# A target estimated Vickers hardness among crystals that contain arsenic

The target is an estimated Vickers hardness of 3.2 GPa with a tolerance of 0.1 GPa, among 11 crystals that contain arsenic. Calculations use MACE-MPA-0 in MACE 0.3.16, one candidate at a time. From earlier calculations, the candidates have the following formation energies:

| candidate | formation energy (eV/atom) |
|---|---|
| Al5GaAs5P (Cm) | −0.48 |
| Al2Ga4As5P (P1) | −0.41 |
| Al4As3P (Pmm2) | −0.52 |
| GaIn5As5N (Cm) | −0.14 |
| In2SbAs (P-4m2) | −0.17 |
| Al4InSbAs4 (Imm2) | −0.35 |
| Al2Ga2InAs4P (Cm) | −0.39 |
| Al5InAs5P (Cm) | −0.45 |
| Al2In2SbAs3 (Amm2) | −0.28 |
| Al4As3P (P-43m) | −0.52 |
| Ga2In4As5P (Cm) | −0.27 |

The choice follows a trend from earlier results for crystals that contain arsenic: where the formation energy is higher, the estimated Vickers hardness is mostly lower.

The search starts with Al4InSbAs4, which yields 4.3 GPa.

The last result is above the target, so In2SbAs follows, whose formation energy of −0.17 eV/atom is higher. It yields 2.8 GPa.

The result lies below the target. A crystal with a lower formation energy comes next, Ga2In4As5P (−0.27 eV/atom), and gives 3.7 GPa.

The search is complete without a hit. Its guiding rule, applied to the results, places the formation energy of the wanted crystal between −0.27 eV/atom and −0.17 eV/atom. All untried candidates fall outside this window. The closest value, 2.8 GPa, was found for In2SbAs.